# Screening crystals that contain lithium for a target linear thermal expansion coefficient at 300 K

The aim is to find, among 11 crystals that contain lithium, a crystal whose linear thermal expansion coefficient at 300 K is within 1 ×10⁻⁶/K of 25 ×10⁻⁶/K. Each candidate is calculated in turn with LDA in VASP.

The table lists the Debye temperature of each candidate from previous calculations.

| candidate | structure | elastic Debye temperature (K) |
|---|---|---|
| Li2S | antifluorite | 611.7 |
| Na5Li3Te4 | P-43m | 210.7 |
| LiMgN | half-Heusler | 924.1 |
| LiCl | rock salt | 458.4 |
| Li2AlPd | F-43m | 391.3 |
| Li2O | antifluorite | 1000.8 |
| LiAlAg2 | Heusler | 322.5 |
| LiI | rock salt | 221.1 |
| LiAlAu2 | Heusler | 248.5 |
| Li2Te | antifluorite | 277.3 |
| LiZnN | half-Heusler | 694.2 |

Since earlier results for crystals that contain lithium show that a higher Debye temperature mostly goes with a smaller linear thermal expansion coefficient at 300 K, the choice follows this trend.

For the first candidate, Li2Te, the linear thermal expansion coefficient at 300 K is 22 ×10⁻⁶/K. A lower Debye temperature should raise the result, so Na5Li3Te4 (210.7 K) is calculated next, giving 25 ×10⁻⁶/K. This crystal matches the target of 25 ×10⁻⁶/K within tolerance and is the one sought, found after two runs.